Which biaxial strain in the (001) plane brings the strain normal to the plane of Si2GeN4 (Imma) to −1.2 %? We accept anything within 0.1 %. To find out, we run SevenNet-l3i5 in SevenNet 0.13.0. There are runs at -1.6, -0.8, +0.8 and +1.6 %. Those are the only settings we can use.

The search begins at +0.8 %, which gives −0.6 %. Right now we are too high. From physics, a crystal that is stretched in a plane usually gets thinner across it. So the next run should use +1.6 %. That run gives −1.2 %. That result falls inside the tolerance. The search ends here, with two runs in total.